The task is to find the biaxial strain in the (0001) plane giving MgGeN2 (R3m) a volume per atom of 11.519 Å³, to within 0.050 Å³. Runs are done with PBEsol in VASP. Calculations can be run at -2.4, -1.2, 0, +1.2 and +2.4 % and at no other settings.

At 0 %, the first run gives 11.968 Å³.

So far the result is too high, and stretching a crystal usually gives it more volume. The search therefore moves to −1.2 %, giving 11.738 Å³.

A straight line through the last two runs reaches the target at about −2.3 %. The nearest available setting, −2.4 %, gives 11.509 Å³.

The run at −2.4 % gives 11.509 Å³, which meets the target. The search ends after three runs.